Finding the biaxial strain in the (0001) plane that gives Ga3As2P (P3m1) the wanted maximum zone-centre phonon frequency without LO shift

The question is simple to state: what biaxial strain in the (0001) plane gives Ga3As2P (P3m1) a maximum zone-centre phonon frequency without LO shift of 342.8 cm⁻¹, to within 0.4 cm⁻¹? Calculations with PBE in the unnamed plane-wave code provide the answer. I can only run the calculation at the following settings: -1.5, -0.75, 0, +0.75 and +1.5 %.

I start with a run at -1.5 % and obtain 346.4 cm⁻¹. At the extreme setting I started from, the result was too high. With just one direction left open, -0.75 % is next, and it gives 344.2 cm⁻¹.

From the last two runs, a straight line suggests about -0.27 %. I take 0 %, the nearest available setting, which gives 342.1 cm⁻¹. The search ends without a match. -0.75 % and 0 % are neighbouring settings whose results bracket 342.8 cm⁻¹, yet both miss the tolerance. I report 0 % as the closest, at 342.1 cm⁻¹, and a linear interpolation puts the target near -0.25 %.